We ask at which biaxial strain in the (001) plane the mean nearest-neighbour distance of ZnCdTe2 (Pmn2_1) reaches 2.696 Å, within 0.002 Å, and answer this with r2SCAN calculations in GPAW 26.7.0. Calculations are available only at the following settings: -1, 0, +1 and +2 %.

The first run, at 0 %, gives 2.686 Å.

The current value is too low, and the physics offers a clear guide here: stretching a crystal usually moves its atoms apart. Following this, the search turns to +1 %, where the value is 2.697 Å. That result is close enough to the target, so no further runs are needed. In total the search took two runs.